# Finding a target surface energy among films with (110) faces

Target: a surface energy of 2.54 J/m² ± 0.09 J/m², among 9 films with (110) faces. Each surface energy is calculated individually with LDA in CP2K 2026.2. The table lists the mean nearest-neighbour distance of each candidate, taken from earlier calculations.

| candidate | crystal structure | film | mean nearest-neighbour distance (Å) |
|---|---|---|---|
| CdSe(110) | zinc blende | 4.3 Å | 2.550 |
| PbS(110) | rock salt | 10.4 Å | 2.792 |
| BAs(110) | zinc blende | 8.5 Å | 2.013 |
| AlCo(110) | CsCl type | 10.0 Å | 2.384 |
| PbSnS2(110) | P4/mmm | 8.8 Å | 2.769 |
| MoB(110) | I4_1/amd | 5.5 Å | 2.023 |
| V2CN(110) | P4/mmm | 8.3 Å | 1.962 |
| GaP(110) | zinc blende | 9.7 Å | 2.321 |
| YMg(110) | CsCl type | 8.1 Å | 3.166 |

Previous results for films with (110) faces show mean nearest-neighbour distance and surface energy moving in opposite directions in most cases, with a larger mean nearest-neighbour distance usually paired with a lower surface energy. This guides the selection. The first candidate is MoB(110), with a surface energy of 3.41 J/m². That is too high, so a crystal with a larger mean nearest-neighbour distance comes next: AlCo(110), with a mean nearest-neighbour distance of 2.384 Å. It gives 2.54 J/m². This is the crystal the search was looking for.